For Sr3MgNb2O9 (P-3m1), we search for the share of Sr replaced by Pb that gives a density of 5.803 g/cm³ within 0.200 g/cm³, calculating each setting with PBE in the unnamed plane-wave code. Keep in mind that calculations are available only at 0, 33.3, 66.7 and 100 %, so the answer has to be one of these settings.

The calculation at 33.3 % comes out at 6.153 g/cm³.

Since the result lies above the target and a single run shows no trend, we add a run at 66.7 %. It gives 7.065 g/cm³.

The last step went the wrong way, so we try 0 %, on the other side. This gives 5.190 g/cm³.

The search ends without a match. The neighbouring settings 0 % and 33.3 % give results on either side of 5.803 g/cm³, and both fall outside the tolerance. Of the two, 33.3 % comes closest, at 6.153 g/cm³. Interpolating linearly between them puts the target at about 21 %.